## The elastic constant C12 of crystals that contain silver: looking for a target value

Out of 14 crystals that contain silver, I looked for one with an elastic constant C12 of 25.4 GPa, within 4.0 GPa. Each candidate was calculated in turn using PBE in VASP. Earlier calculations give the formation energy for every candidate, as shown in the following table.

\begin{tabular}{lrr}
\hline
candidate & structure & formation energy (eV/atom) \\
\hline
CsAg3O2 & P-3m1 & -0.45 \\
AgHF2 & R-3m & -1.31 \\
AlNiAgRu & F-43m & 0.02 \\
MgAlAg2 & Heusler & -0.19 \\
Ag2ClF & P4/mmm & -0.68 \\
Ag3Ru & Cu3Au type & 0.57 \\
Li2Ag & R3m & -0.11 \\
Ga2AgAu & Heusler & -0.03 \\
CoAg & CsCl type & 0.55 \\
ZnAg2Ge & Heusler & 0.14 \\
NaAgCl2 & R-3m & -1.13 \\
CrAgS2 & R3m & -0.48 \\
TaAgS3 & R3c & -0.54 \\
AgSb3 & Cu3Au type & 0.29 \\
\hline
\end{tabular}

For crystals that contain silver, earlier results suggest that a higher formation energy usually goes with a higher elastic constant C12. This trend helped to decide which candidate to try next. First, CrAgS2 was calculated, and the result is 45.4 GPa. Since the result is too high, I moved to Ag2ClF, whose formation energy is lower at -0.68 eV/atom, and this gives 41.8 GPa. As this is too high, a crystal with a lower formation energy was needed, and NaAgCl2, at -1.13 eV/atom, gives 26.9 GPa. This is within the tolerance, so this crystal is the one that was being looked for.